### A survey of crystals of four elements in pursuit of a target band gap

Among 9 crystals of four elements, the search is for a crystal with a band gap of 1.20 eV, allowing 0.05 eV. Each candidate's band gap is computed in turn with AM05 in SIESTA 5.4.2. All structures entered the calculations already relaxed, the relaxation having been done with PBEsol.

The mean atomic mass is already known for each candidate and is listed in the following table.

```
candidate           mean atomic mass (u)
Zr4In2BO (P-3m1)                      78
Mg2ZrTiO6 (Fm-3m)                     28
YAl2InN4 (Pmmm)                       39
Sr2CdOsO6 (Fm-3m)                     57
ZnCo3Ni3Pd (P4mm)                     66
SrTiAl2O6 (P4/mmm)                    29
Sc2GeSeS3 (Imm2)                      48
TaWMo2C4 (P-6m2)                      76
Zr2HfTiO8 (Immm)                      45
```

Previous results for crystals of four elements reveal that the mean atomic mass and the band gap tend to move in opposite directions, those with a higher mean atomic mass mostly having a smaller band gap. This helps to narrow the search.

Beginning with YAl2InN4, the band gap is found to be 0.94 eV. The result falls short of the target, and the search turns to a lower mean atomic mass. The choice is SrTiAl2O6, at 29 u, which yields 0.38 eV. Despite its mean atomic mass, SrTiAl2O6 leaves the value further from the target than before. The guide is imperfect, and the search goes on from here. With the value below the target, Mg2ZrTiO6 is chosen for its lower mean atomic mass of 28 u. Its result is 1.23 eV. This crystal fulfils the requirement, and no further candidates need to be examined.